My goal was a density of 4.27 g/cm³ for Si3Sn2 (Cm), within 0.01 g/cm³, by adjusting the biaxial strain in the (001) plane. I did the calculations in VASP at the PBEsol level. Of all the settings, only -1, 0, +1 and +2 % are open to me for runs.

My first run, at +2 %, gave 4.12 g/cm³.

The last result was too low, and since stretching a crystal usually lowers its density, +1 % was the sensible next setting. That run gave 4.17 g/cm³.

Following a straight line through the last two results, I expected the target near −1.0 %. So I tried −1 %, the nearest setting, and got 4.27 g/cm³.

That falls within the tolerance, so I did not need further runs. It took three runs in all.

Listed in the order I made them, these are all the runs mentioned above.

| strain (%) | density (g/cm³) |
|---|---|
| 2 | 4.12 |
| 1 | 4.17 |
| −1 | 4.27 |